## Looking through crystals of space group R3m for a target value of elastic constant C13

Goal: among 10 crystals of space group R3m, find one with an elastic constant C13 of 38.3 GPa (tolerance 1.0 GPa). Each candidate is calculated separately in UPET at the PET-MAD-S 1.6 level.

Known volume per atom values for the candidates, from earlier calculations:

```
candidate   volume per atom (Å³)
Al8SbAs3P4                22.472
Zr4SeS7                   24.304
TiNbAlC                   14.229
Si9Ge5                    21.030
CdSnBiSb                  36.746
Si7Pb3                    25.985
Zn4Te3Se                  27.056
Ga4P3N                    17.909
Zn5SeS4                   20.208
Ba2HF3                    19.880
```

Among crystals of space group R3m, a larger volume per atom mostly goes with a lower elastic constant C13, according to earlier results. The choice follows this. First candidate: Al8SbAs3P4, with an elastic constant C13 of 34.0 GPa. The result is below target. Next comes Si9Ge5, whose volume per atom is smaller at 21.030 Å³, and it gives 39.2 GPa. It meets the target of 38.3 GPa. This is the crystal sought.